This search looked for the pressure at which Si2GeSn3N8 (Cm) had a lattice parameter c of 5.9524 Å, within 0.0040 Å. All runs used PET-OMAD-S in UPET 0.3.1. Only the settings 0, 2.5, 5 and 10 GPa were accessible to the calculations.

The first run, at 5 GPa, gave 5.9419 Å.

So far the value had been too low. It is established that pressure usually shortens the lattice parameters, so 2.5 GPa was chosen for the next run, and it gave 5.9641 Å.

The search ended without a match. Between 2.5 GPa and 5 GPa, which are neighbours among the available settings, the result crossed 5.9524 Å, yet neither value was close enough. Of the two, 5 GPa was closer with 5.9419 Å. Interpolating linearly gave an estimate of about 3.8 GPa.